Screening of crystals that contain hafnium for a chosen minimum direct gap

This search looks through 10 crystals that contain hafnium for a minimum direct gap of 2.7 eV, within 0.2 eV. I ran r2SCAN calculations in GPAW for one candidate after another. The crystal structures were relaxed beforehand with PBEsol.

I list the candidates with their mean atomic mass, which was available before the search.

```
candidate,structure,mean atomic mass (u)
RbHfCu3Se4,P-43m,86
Li8HfO6,R-3,22
Li2HfF6,P-31m,34
HfSnPb2O6,Amm2,81
KYHf2Se6,Amm2,96
HfO2,I4_1/amd,70
SrLiHfBiO6,F-43m,58
ZrHf3O8,C222,63
ZrHfSe4,P-4m2,98
Hf2In2O7,C2/m,64
```

Earlier results for crystals that contain hafnium show that those with a higher mean atomic mass mostly have a smaller minimum direct gap. I use this to guide the choice. I began with ZrHf3O8, whose minimum direct gap I calculated as 4.9 eV. Since the value exceeds the target, I took RbHfCu3Se4, whose mean atomic mass is higher at 86 u. The result was 1.7 eV. The two latest results, joined by a straight line, point to a mean atomic mass of roughly 79 u. I chose HfSnPb2O6, whose mean atomic mass of 81 u is closest, and got 2.8 eV. With this result inside the tolerance, I have found the crystal, after three runs.